In this example we ask at which pressure the lattice parameter a of ZnSe (zinc blende) reaches 5.7539 Å, within 0.0030 Å. We answer the question with calculations using optB88-vdW in CP2K. It should be kept in mind that runs are possible at 0, 0.5, 1 and 2 GPa and at no other settings.

The first run, at 2 GPa, gives 5.6937 Å.

The value so far is too low. We know that pressure usually shortens the lattice parameters, so the next setting to try is 0.5 GPa. It gives 5.7390 Å.

A straight line through the last two results reaches the target at about 0.01 GPa. The nearest available setting is 0 GPa, which gives 5.7553 Å.

This completes the search: 0 GPa gives 5.7553 Å, which meets the target. It took three runs in all.

The following table summarizes the runs discussed so far, arranged in the sequence in which they were performed.

<table>
<tr><th>pressure (GPa)</th><th>a (Å)</th></tr>
<tr><td>2</td><td>5.6937</td></tr>
<tr><td>0.5</td><td>5.7390</td></tr>
<tr><td>0</td><td>5.7553</td></tr>
</table>